# Adjusting share of Cl replaced by Br to reach a target density in KCl (rock salt)

The question is: what share of Cl replaced by Br brings the density of KCl (rock salt) to 2.630 g/cm³, to within 0.040 g/cm³? The calculations use PBEsol in VASP 6.6.1. The available settings are 0, 25, 50, 75 and 100 %. Values between them cannot be run.

Run 1 is at 25 % and gives 2.239 g/cm³.

This is too low. One run does not show which direction to go, so a second run is made at 0 %. It gives 2.031 g/cm³.

A straight line through the last two runs reaches the target at about 72 %. The nearest available setting is 75 %, and it gives 2.623 g/cm³.

No further runs are needed, because this value is within the tolerance. In total, the search took three runs.